# The search for a given density among crystals that contain calcium

Among 11 crystals that contain calcium, one with a density of 4.453 g/cm³ within 0.200 g/cm³ is sought. Candidates are calculated one after the other with SevenNet-0+D3(BJ) using SevenNet. Values of the mean atomic mass, available beforehand for every candidate, are collected in the table below.

| candidate | structure | mean atomic mass (u) |
|---|---|---|
| Sr2CaGa3Ge3H3 | R3 | 53.8 |
| CaGaGeH | P3m1 | 45.9 |
| SrCaHf2O6 | P4/mmm | 58.1 |
| Ca2NF | P-3m1 | 28.3 |
| SrCa2SnF8 | P4mm | 36.5 |
| CaZrI2O2 | P4mm | 69.5 |
| CaIn2P2 | P6_3/mmc | 66.3 |
| CaHfTiPbO6 | Pm | 57.0 |
| Ca12Si3GeO4 | Pmm2 | 35.1 |
| CaLa2ZrO6 | P2_1/c | 50.5 |
| Ca3Ga2Cl2O5 | I4/mmm | 34.2 |

For crystals that contain calcium, previous results suggest that the mean atomic mass and the density tend to rise together: those with a higher mean atomic mass mostly have a higher density. This serves as a guide in the present search.

For CaHfTiPbO6, the first crystal considered, the density comes out as 7.143 g/cm³.

Since the result exceeds the target, the next candidate is chosen with a lower mean atomic mass. This is Ca2NF, with a mean atomic mass of 28.3 u, and its calculation yields 3.031 g/cm³.

A straight line through the last two results places the target at a mean atomic mass of about 38.2 u. Of the remaining candidates, SrCa2SnF8 comes nearest, with 36.5 u, and it gives 3.957 g/cm³.

Since the result falls short of the target, the next candidate is chosen with a higher mean atomic mass. This is CaGaGeH, with a mean atomic mass of 45.9 u, and its calculation yields 4.476 g/cm³.

As this value is within the tolerance of the target, the search is concluded, and this crystal is the one sought.